### Screening crystals of space group I4mm for a target effective hole mass

Which of 12 crystals of space group I4mm has an effective hole mass of 1.38 mₑ? A deviation of up to 0.04 mₑ is accepted. The effective hole mass is computed with r2SCAN in VASP 6.6.1, for one crystal after another. The crystal structures were relaxed beforehand with PBEsol.

Earlier calculations give the band gap for every candidate. They are listed below.

\begin{tabular}{lr}
\hline
candidate & band gap (eV) \\
\hline
Sr3HfSnO7 & 3.809 \\
CsKMnF4 & 2.659 \\
LaScInN3 & 0.461 \\
Cs2Au2I5Cl & 0.449 \\
RbKMnF4 & 2.357 \\
LuScInN3 & 0.823 \\
Sr3ZrHfO7 & 3.879 \\
Na4Ag4Te2SeS & 0.663 \\
Ca4SbPO & 1.487 \\
KNaMnF4 & 1.813 \\
KMnTlF4 & 1.706 \\
YScInN3 & 1.056 \\
\hline
\end{tabular}

Among crystals of space group I4mm, a larger band gap mostly goes with a larger effective hole mass. The search uses this to choose the next candidate.

The first candidate is KMnTlF4. Its effective hole mass comes out as 1.24 mₑ.

The value is too low. KNaMnF4 is calculated next, because its band gap of 1.813 eV is larger. The result is 1.23 mₑ.

The result for KNaMnF4 does not follow the rule of thumb. It lies further from the target. Other factors besides the band gap matter. Since the value is too low, the next crystal needs a larger band gap. RbKMnF4 has a band gap of 2.357 eV. Its calculated value is 1.23 mₑ.

The target is higher than this result. The next choice is CsKMnF4, whose band gap is larger, at 2.659 eV. It gives 1.28 mₑ.

This result is too low. The next candidate therefore has a larger band gap. It is Sr3HfSnO7, with a band gap of 3.809 eV. Its result is 1.37 mₑ.

This crystal meets the tolerance. The search among candidates is complete.